Using PBEsol in Quantum ESPRESSO 7.5, I calculate the ionisation energy of 9 films with (001) faces that contain oxygen one at a time until one gives 7.5 eV within 0.1 eV.

Earlier calculations provide the mean nearest-neighbour distance for each candidate, as follows.

| candidate | crystal structure | film | mean nearest-neighbour distance (Å) |
|---|---|---|---|
| ZnO(001) | rock salt | 4.3 Å | 2.11 |
| NaBrO3(001) | P2_13 | 6.7 Å | 1.82 |
| ZrTiO4(001) | P2_1 | 10.1 Å | 1.96 |
| NaVO3(001) | C2/c | 11.1 Å | 1.81 |
| Bi2O3(001) | Pccn | 5.6 Å | 2.11 |
| LiNbO3(001) | C2/c | 4.9 Å | 1.85 |
| ZrGeO4(001) | I4_1/a | 13.2 Å | 1.84 |
| ScNbO4(001) | P2/c | 7.6 Å | 1.91 |
| MgHf2O5(001) | Cmcm | 10.4 Å | 1.96 |

Among films with (001) faces that contain oxygen, those with a larger mean nearest-neighbour distance have mostly shown a lower ionisation energy in earlier results. I relied on this when selecting candidates.

Starting with ZnO(001), I obtain an ionisation energy of 5.3 eV.

The result is too low. I move to a smaller mean nearest-neighbour distance and try ZrGeO4(001) (1.84 Å), which gives 7.6 eV.

So this crystal is the one I was looking for, found after two runs.